**Picking a crystal by its minimum direct gap from films with (110) faces**

Among 9 films with (110) faces, which reaches a minimum direct gap of 4.596 eV to within 0.080 eV? Unnamed-code calculations with r2SCAN, one candidate at a time, will tell. The mean nearest-neighbour distance of each candidate is known from earlier calculations:

| candidate | crystal structure | film | mean nearest-neighbour distance (Å) |
|---|---|---|---|
| CuCl(110) | zinc blende | 5.6 Å | 2.251 |
| Ba2YNbO6(110) | Fm-3m | 6.0 Å | 2.111 |
| ScTaO4(110) | P2/c | 7.3 Å | 1.884 |
| MgZnO2(110) | P4/mmm | 8.5 Å | 2.106 |
| SrCaTe2(110) | P4/mmm | 19.4 Å | 3.230 |
| AgGaS2(110) | I-42d | 6.0 Å | 2.283 |
| InSb(110) | zinc blende | 11.6 Å | 2.825 |
| SiGeO4(110) | C222_1 | 10.0 Å | 1.650 |
| ZnMoO4(110) | P2/c | 7.2 Å | 1.804 |

Guide for the choice: in earlier results for films with (110) faces, the minimum direct gap was mostly smaller where the mean nearest-neighbour distance was larger.

The calculation for Ba2YNbO6(110), the first candidate, yields 2.794 eV. Below the target. Next is SiGeO4(110), whose mean nearest-neighbour distance is smaller at 1.650 Å, with a result of 4.632 eV. It meets the target 4.596 eV, and the search ends with this crystal.